Adjustment of strain along [110] under uniaxial stress to set the volume per atom of TaO2F (P4/mmm)

At which strain along [110] under uniaxial stress does the volume per atom of TaO2F (P4/mmm) come to 15.089 Å³, within 0.007 Å³? Runs with PBEsol in VASP 6.6.1 were made to find out. No runs were possible between or beyond the listed settings, which were -1.5, -0.75, 0, +0.75 and +1.5 %.

The first run, at +0.75 %, gave 15.188 Å³.
The result up to this point was too high, and stretching a crystal usually gives it more volume. The search therefore went on with -0.75 %, which gave 15.119 Å³.
From the last two runs, a linear estimate pointed to about -1.40 %. At -1.5 %, the nearest setting available, the result was 15.084 Å³.
The value lay within the tolerance, which ended the search.

Each run described above appears below, in the order in which it was made.

| strain (%) | volume per atom (Å³) |
|---|---|
| 0.75 | 15.188 |
| -0.75 | 15.119 |
| -1.5 | 15.084 |